## Biaxial strain in the (100) plane as a control on the minimum direct gap of PtSnSe4 (P2/m)

Using r2SCAN+D3(BJ) in VASP 6.6.1, we look for the biaxial strain in the (100) plane that brings the minimum direct gap of PtSnSe4 (P2/m) to 0.80 eV, within 0.01 eV. We treat the settings as a discrete list: -0.5, 0, +0.5 and +1 %. A run at any value outside this list is not possible.

The first run, at 0 %, gives 0.88 eV. That is too high, and one run does not show which way to go, so we try +0.5 %. It gives 0.80 eV. The result matches 0.80 eV within the tolerance, which ends the search.